**Searching among crystals of 5 elements for a crystal with a chosen maximum zone-centre phonon frequency without LO shift**

This workflow searches 9 crystals of 5 elements for one whose maximum zone-centre phonon frequency without LO shift equals 165.9 cm⁻¹ to within 20.0 cm⁻¹, calculating candidates one after another with PET-OMat-S in UPET.

The following table lists the known mean atomic mass of each candidate.

```
candidate     structure  mean atomic mass (u)
KZnCO3F           P-6m2                 26.21
ScGeSnSb3Te8         Pm                115.88
BaNbCrPbO6        F-43m                 58.54
MgCdWGeO6            R3                 48.92
In2Sb2Te4SeS       Imm2                109.46
KNbCdWO6          F-43m                 52.42
SrZrTiPbO6        F-43m                 52.99
CdAg2SiSe2S2         C2                 72.29
GaIn3Sb2AsP          Pm                 95.45
```

Among crystals of 5 elements, earlier results show that those with a higher mean atomic mass mostly have a lower maximum zone-centre phonon frequency without LO shift. This guides the choice of the next candidate.

The search starts with GaIn3Sb2AsP, and the calculation gives 299.8 cm⁻¹.

Since the result lies above the target, a crystal with a higher mean atomic mass is taken next: In2Sb2Te4SeS, at 109.46 u, which gives 176.0 cm⁻¹.

This crystal satisfies the target within the tolerance, which ends the search after two runs.